### Target volume per atom among crystals that contain aluminium

The aim is to find, among 12 crystals that contain aluminium, one with a volume per atom of 23.54 Å³ (tolerance 0.50 Å³). Candidates are calculated one by one using TPSS in VASP.

For reference, the mean atomic mass of every candidate is given below.

<table>
<tr><th>candidate</th><th>mean atomic mass (u)</th></tr>
<tr><td>Al2Ga3InN6 (Pm)</td><td>38.5</td></tr>
<tr><td>Al3NiPt (P3m1)</td><td>66.9</td></tr>
<tr><td>InAlSb2 (R3m)</td><td>96.3</td></tr>
<tr><td>AlRu (CsCl type)</td><td>64.0</td></tr>
<tr><td>AlIn3 (Cu3Au type)</td><td>92.9</td></tr>
<tr><td>Al2TeSe (P4/mmm)</td><td>65.1</td></tr>
<tr><td>Al2Pt (antifluorite)</td><td>83.0</td></tr>
<tr><td>AlFe3 (Fm-3m)</td><td>48.6</td></tr>
<tr><td>Al2GaAsP2 (P3m1)</td><td>43.4</td></tr>
<tr><td>AlPN2 (P-4m2)</td><td>21.5</td></tr>
<tr><td>Al10CoMo (R-3)</td><td>35.4</td></tr>
<tr><td>AlSb (R-3m)</td><td>74.4</td></tr>
</table>

Earlier results for crystals that contain aluminium show that those with a higher mean atomic mass mostly have a larger volume per atom, and this guided the choice of candidates.

First candidate: AlFe3, 11.53 Å³.

The value is below the target, so AlIn3 is chosen for its higher mean atomic mass of 92.9 u. Its result is 23.81 Å³.

This crystal is therefore the one sought, and the search ends here.